At which biaxial strain in the (100) plane does the mean nearest-neighbour distance of NbO2 (C2/m) reach 1.968 Å, within 0.001 Å? Calculations with SevenNet-l3i5 in SevenNet answer this. The choice is limited to -1.2, 0, +1.2 and +2.4 %, since runs are possible only there.

The search starts at 0 %, which gives 1.961 Å. The value so far is too low. Since stretching a crystal usually moves its atoms apart, the next setting is +2.4 %, which gives 1.978 Å.

The last two runs, joined by a straight line, point to about +1.0 %. At +1.2 %, the nearest available setting, the value is 1.968 Å. That lies close enough to the target of 1.968 Å, and the search stops here.